# Screening of crystals of space group Pmma by transverse speed of sound

This section describes a search among 13 crystals of space group Pmma for a transverse speed of sound of 4.59 km/s, with a tolerance of 0.10 km/s. Calculations are performed with MACE-MPA-0 in MACE 0.3.16, one candidate at a time.

The mean nearest-neighbour distance of each candidate, known from earlier calculations, is listed below.

| candidate | mean nearest-neighbour distance (Å) |
|---|---|
| MgZnSnO4 | 2.019 |
| BaCuO2 | 2.146 |
| In3Ru2Pb | 2.783 |
| Y2MnCo2Ni | 2.670 |
| CuRh | 2.577 |
| CoPt | 2.605 |
| PdIr3SiGe | 2.495 |
| VWB4 | 1.927 |
| PdPt3SiGe | 2.519 |
| HfTiGe2 | 2.694 |
| SrCaGe2O6 | 2.059 |
| NbMoN2 | 2.201 |
| CaPbO2 | 2.321 |

The choice of candidates is guided by earlier results for crystals of space group Pmma, in which a larger mean nearest-neighbour distance mostly goes with a lower transverse speed of sound.

As the first candidate, CuRh is calculated, and its transverse speed of sound comes out as 2.43 km/s. This result is below the target, so a crystal with a smaller mean nearest-neighbour distance is taken next: MgZnSnO4, whose mean nearest-neighbour distance is 2.019 Å. It gives 3.18 km/s. A smaller mean nearest-neighbour distance is sought in the next candidate because the last result lies below the target. This leads to VWB4, with 1.927 Å, which gives 4.53 km/s. The target is thereby met within the tolerance, and this crystal is taken as the one looked for.